# Finding the biaxial strain in the (100) plane that gives Ag2GeS3 (Cmc2_1) the wanted volume per atom

To find out at which biaxial strain in the (100) plane the volume per atom of Ag2GeS3 (Cmc2_1) equals 22.77 Å³ within 0.02 Å³, a series of HSE06 runs was made in VASP. We only have calculations at 0, +0.8, +1.6 and +2.4 %, so those are the settings to choose from.

At +1.6 %, the first result is 22.93 Å³. So far the result is too high. We know that stretching a crystal usually gives it more volume, so the search moves to 0 %. That run gives 22.62 Å³. Going by a straight line through the last two runs, the target should be at about +0.77 %. Running at the nearest setting, +0.8 %, gives 22.77 Å³. That counts as a match for the target, and the search ends here after three runs.